Here we search 9 films that contain cadmium for a band gap of 2.02 eV within 0.09 eV. We run PBEsol calculations in Quantum ESPRESSO, one candidate after the other.

The table below lists the mean nearest-neighbour distance of each candidate, taken from earlier calculations.

```
candidate       crystal structure    film  mean nearest-neighbour distance (Å)
CdCN2(110)                  I-42d  13.8 Å                                1.454
LiCdAg2(110)               P4/mmm   4.5 Å                                2.788
ZnCdO2(11-20)                 R3m   5.0 Å                                1.944
Cd2SeS(110)                P4/mmm   8.3 Å                                2.696
CdNiSn2(10-10)              P-3m1   3.7 Å                                2.587
Zn2Cd3S5(010)                  Cm   7.9 Å                                2.357
CdSnO3(0001)                  R-3  10.0 Å                                2.085
CdF2(111)                fluorite  15.6 Å                                2.335
Sc4CdPb(11-20)              P-6m2   5.0 Å                                3.000
```

Among films that contain cadmium, a larger mean nearest-neighbour distance has mostly gone with a smaller band gap in earlier results. This tells us where to look first.

For Cd2SeS(110), our first candidate, the calculation gives 0.00 eV. The result is below the target, so the next candidate should have a smaller mean nearest-neighbour distance. We take ZnCdO2(11-20), whose mean nearest-neighbour distance is 1.944 Å, and get 1.06 eV. That is too low, so we turn to a crystal with a smaller mean nearest-neighbour distance: CdCN2(110), with 1.454 Å. It gives 2.13 eV. After three runs, the search ends without a match. The results so far, together with the rule that guided the search, place the wanted crystal at a mean nearest-neighbour distance between 1.454 Å and 1.944 Å, but none of the untried candidates falls in that range. The closest result was that of CdCN2(110), at 2.13 eV.